Target: a lattice parameter a of 8.9688 Å for Si2N2O (Cmc2_1), within 0.0200 Å, reached by adjusting the share of Si replaced by Ge. Method: LDA, in the unnamed plane-wave code. We can perform runs at 0, 25, 50, 75 and 100 %, but at no other settings.

The first run, at 100 %, gives 9.2641 Å. The value obtained at the extreme setting used first is too high. This leaves only the settings on one side to be examined, beginning with 75 %, for which the calculation gives 9.1680 Å. From the last two results a linear estimate of 23 % follows. The nearest available setting to this is 25 %, which gives 8.9619 Å. That is within the tolerance, and no further run is needed.